**Which of the crystals of three elements has the wanted effective hole mass**

The search covers 10 crystals of three elements. Goal: an effective hole mass of 1.262 mₑ, within 0.060 mₑ. Each candidate is run separately with vdW-DF-C09 in SIESTA. Before these calculations, all structures had been relaxed with rev-vdW-DF2. The band gap of every candidate is known from earlier calculations and listed below.

```
candidate	band gap (eV)
InBN2 (Amm2)	1.02
GeBi2Te4 (R3m)	0.31
Sn2SeS (Pmn2_1)	0.65
SnBi4Te7 (P-3m1)	0.36
MoTeSe (Cm)	0.58
Mo4Te7Se (Pm)	0.66
Ge2TeSe (Pmc2_1)	0.40
WMoO6 (Pmc2_1)	1.25
Ga2PCl (P-6m2)	0.82
BSbN2 (Amm2)	0.93
```

Among crystals of three elements, those with a larger band gap mostly have a larger effective hole mass, according to earlier results. The choice follows that. Starting with WMoO6 gives 1.687 mₑ. Too high. A crystal with a smaller band gap comes next: InBN2, at 1.02 eV. It gives 1.264 mₑ. InBN2 meets the target with 1.264 mₑ, after two runs.